### Adjusting biaxial strain in the (0001) plane to set the band gap of HfS2 (CdI2 type)

The question was at which biaxial strain in the (0001) plane the band gap of HfS2 (CdI2 type) reached 0.562 eV, within 0.020 eV. It was answered with PBE+D3(BJ) calculations in VASP. Runs were available for -3, -1.5, 0, +1.5 and +3 %, and only for these.

The run at 0 % came first and yielded 0.862 eV. A second run was made at -1.5 %, because the value was too high and one run did not show the direction. This run gave 0.770 eV. The step had been in the right direction but too short. The next run, at -3 %, went further and gave 0.554 eV. The search ended here, since the result was within the tolerance.